Selecting from crystals that contain barium by formation energy

PBE calculations in VASP, one candidate at a time, are used to find which of 10 crystals that contain barium reaches a formation energy of −1.7355 eV/atom within 0.0600 eV/atom. The mean atomic mass, already known, is listed for each candidate:

```
candidate	structure	mean atomic mass (u)
Ba2Ir2N3F3	Fmm2	76
Ba2Fe4AsP3	Amm2	67
Ba3BiN	P6_3/mmc	127
Ba2Rh2N3F3	Fmm2	58
CsBa2PCl2	P-6m2	85
BaZrInSi2	Cmmm	80
Ba2Pd4Ge3P	P4mm	95
BaNa2SnO4	P-6m2	46
Ba2Hf2N3F3	P4mm	73
BaCaHfTiO6	F-43m	50
```

Earlier results show that crystals that contain barium with a higher mean atomic mass mostly have a higher formation energy. The selection follows this trend.

First, Ba2Rh2N3F3 is calculated: −1.2448 eV/atom. To lower the result, the next candidate has a lower mean atomic mass: BaNa2SnO4 at 46 u, yielding −1.7003 eV/atom. This is the crystal sought, found after two runs.